At which biaxial strain in the (001) plane does the birefringence of SiO2 (rutile) reach 0.035, within 0.001? PBEsol calculations in VASP 6.6.1 answer this. Calculations are available only at the following settings: -0.75, 0, +0.75 and +1.5 %.

At 0 %, the first run yields 0.045. This is too high, and one run does not show which way to go. A second run at +0.75 % gives 0.043. Still short of the target, the next run goes further, to +1.5 %, and yields 0.035. The result meets the target of 0.035 within the tolerance, so no further run is needed. The search took three runs.